**Looking among crystals of the NiAs type for a given density**

Among 9 crystals of the NiAs type, we look for one with a density of 7.0 g/cm³, to within 0.4 g/cm³. Each candidate is calculated in turn with PBEsol, using the unnamed plane-wave code.

The table below lists the known mean atomic mass of each candidate.

| candidate | mean atomic mass (u) |
|---|---|
| KBr | 59.50 |
| PtTe | 161.34 |
| MnAs | 64.93 |
| CdTe | 120.00 |
| BaO | 76.66 |
| WS | 107.95 |
| IrO | 104.11 |
| SrO | 51.81 |
| CaO | 28.04 |

For crystals of the NiAs type, earlier results suggest that where the mean atomic mass is higher, the density is mostly higher as well. That points us toward the next candidate. First we calculate PtTe and obtain 12.5 g/cm³. The result exceeds the target. Next comes WS, with a lower mean atomic mass of 107.95 u, and it gives 12.7 g/cm³. With WS, the value went the wrong way despite the rule of thumb. Evidently the mean atomic mass is not the only factor, and the search goes on. Since the value is too high, we pick a candidate with a lower mean atomic mass. That is SrO, at 51.81 u, which yields 5.1 g/cm³. A straight line through the last two results puts the target at a mean atomic mass of about 65.84 u. Of the remaining candidates, MnAs comes nearest (64.93 u), and it gives 7.3 g/cm³. So this is the crystal in question, and no further candidates need to be checked.